Identification of a crystal with a prescribed work function among films with (110) faces that contain ruthenium

Among 16 films with (110) faces that contain ruthenium, a crystal with a work function of 4.616 eV within 0.020 eV is sought. The candidates are calculated one after another with PBEsol in Quantum ESPRESSO.

The following table lists the candidates together with their mean nearest-neighbour distance, taken from earlier calculations.

| candidate | crystal structure | film | mean nearest-neighbour distance (Å) |
|---|---|---|---|
| Ta2NbRu3(110) | P4/mmm | 6.4 Å | 2.6298 |
| Al5Ni2IrRu2(110) | P4mm | 4.2 Å | 2.4951 |
| CrRu2Si(110) | Heusler | 4.1 Å | 2.4672 |
| TaNbRu2(110) | P4/mmm | 10.7 Å | 2.6331 |
| Al2CoRu(110) | P4/mmm | 4.1 Å | 2.4320 |
| TiAlRu2(110) | P4/mmm | 8.5 Å | 2.5597 |
| Co2Rh2Ru(110) | I4/mmm | 7.5 Å | 2.4314 |
| Al2Ru(110) | I4/mmm | 8.8 Å | 2.5431 |
| Ru(110) | fcc | 5.3 Å | 2.5522 |
| TiNbRu2(110) | P4/mmm | 4.3 Å | 2.5406 |
| RuO2(110) | Pa-3 | 6.8 Å | 1.8884 |
| Fe2Ni2Ru(110) | – | 8 Å, Ru at the surface | 2.3648 |
| TaAlRu2(110) | Heusler | 6.5 Å | 2.5856 |
| RuMoSi(110) | half-Heusler | 10.2 Å | 2.4299 |
| PtRu2(110) | C2/m | 10.4 Å | 2.5570 |
| ZnRu2Ge(110) | P4/mmm | 8.4 Å | 2.5310 |

For films with (110) faces that contain ruthenium, it is known from earlier results that the work function is mostly smaller where the mean nearest-neighbour distance is larger. This relation served as a guide in the search. The search is begun with Fe2Ni2Ru(110), giving 4.801 eV. This result is too high, so a crystal with a larger mean nearest-neighbour distance is taken next: TiAlRu2(110), with a mean nearest-neighbour distance of 2.5597 Å. It gives 4.681 eV. The value is too high, and Ta2NbRu3(110), having a larger mean nearest-neighbour distance of 2.6298 Å, is therefore examined. It gives 4.623 eV. The target of 4.616 eV is reached within the tolerance, and the search was completed after three runs with this crystal.